### Finding the thickness of a film with (0001) faces at which Ge (P6_3/mmc) reaches a target mean nearest-neighbour distance

The question here is the thickness of a film with (0001) faces at which the mean nearest-neighbour distance of Ge (P6_3/mmc) comes to 2.876 Å, within 0.004 Å. It is answered by calculations with PET-OMAD-S in UPET. Calculations can be done at 5, 7.4, 12.4 and 17.4 Å and at no other setting.

A first calculation at 5 Å yields 2.817 Å. A value that is too low at the outermost setting leaves a single direction open. The search therefore continues with 12.4 Å and obtains 2.877 Å. The result lies close enough to 2.876 Å, so the search stops after two runs.